Which pressure gives Ni2SnBi (P-6m2) a density of 10.172 g/cm³, to within 0.070 g/cm³? SevenNet-l3i5 runs in SevenNet 0.13.0 settle this. Only the settings 0, 4, 8 and 16 GPa are available for runs.

Starting at 16 GPa, the result is 11.119 g/cm³. 8 GPa is chosen next, because the value is too high and pressure raises the density. It gives 10.627 g/cm³.

By a straight line through the last two points, the target lies at about 0.6 GPa. 0 GPa is nearest and gives 9.963 g/cm³. The last two runs give a linear estimate of about 2.5 GPa. At 4 GPa, the nearest available setting, the result is 10.325 g/cm³. No setting meets the target. 0 GPa and 4 GPa are neighbours whose results bracket 10.172 g/cm³, but neither lies within the tolerance. The closer is 4 GPa, with 10.325 g/cm³. A straight line between the two reaches 10.172 g/cm³ at about 2.3 GPa.